The question addressed here is at which pressure the lattice parameter b of SrCaSi (Pnma) reaches 4.762 Å, within 0.009 Å, and it is answered by PBE calculations in the unnamed plane-wave code. Calculations are available only at 0, 2, 4 and 8 GPa, so the answer can be given only in terms of these settings.

The search begins at 2 GPa, where the calculation yields 4.869 Å. The present value is too high. Given that pressure usually shortens the lattice parameters, the appropriate step is towards 4 GPa, and the run at that setting returned 4.818 Å. From a straight line through the last two results, the target should be reached at about 6.2 GPa, and the run at the nearest available setting, 8 GPa, yields 4.756 Å. This falls within the tolerance around the target of 4.762 Å, so the search closes after three runs.